This search finds the thickness of a film with (100) faces for which the density of states near the Fermi level of NbSiAs (P4/nmm) equals 0.878 states/eV per atom within 0.020 states/eV per atom. Calculations: PBE+SOC, GPAW. Before the calculations, the structures were relaxed with PBE. We can only run the calculations at 5.3, 7, 8.8 and 10.5 Å.

A first calculation at 10.5 Å returns 0.426 states/eV per atom. The first run used an end setting and gave a value that was too low. Only settings on one side remain. The next is 8.8 Å, which gives 0.507 states/eV per atom. The last step went the right way but not far enough. The next run, at 7 Å, gives 0.597 states/eV per atom. The change was in the right direction but too small. A run further on, at 5.3 Å, gives 0.869 states/eV per atom. This is within the tolerance, so the search ends.